**A crystal of required maximum atomic spin moment, sought among crystals that contain chromium**

Candidates are drawn from 12 crystals that contain chromium, and for each in turn the maximum atomic spin moment is calculated with LDA in GPAW. The aim is a value of 2.63 μB, within 0.07 μB.

Values of the mean nearest-neighbour distance from earlier calculations are given for each candidate in the table below.

```
candidate           mean nearest-neighbour distance (Å)
MnCrTe2 (Pnnm)                                   2.6653
LiCrS2 (P-3m1)                                   2.4081
CrCo2Ge (Heusler)                                2.4299
TiCrPb2O6 (P4/mmm)                               2.0598
Cr2SiGeTe6 (R3)                                  2.5307
TaNbCrC3 (I4mm)                                  2.0796
Nb2Cr2SiC3 (P3m1)                                2.1294
Zr2Cr2SiC3 (P3m1)                                2.1679
VCrO4 (Cmmm)                                     1.8793
CrAgTeSe (R3m)                                   2.5754
Ti2Cr2SiC3 (P3m1)                                2.0871
TaNbCrC3 (P3m1)                                  2.1235
```

The choice is guided by earlier results for crystals that contain chromium, in which a larger mean nearest-neighbour distance is mostly accompanied by a larger maximum atomic spin moment.

For MnCrTe2, the first candidate, the maximum atomic spin moment comes out at 2.88 μB.

The result exceeds the target. The next candidate is therefore CrAgTeSe, whose mean nearest-neighbour distance is smaller at 2.5754 Å, and it yields 2.68 μB.

With the target of 2.63 μB met within the tolerance, the search ends here, after two runs, with this crystal.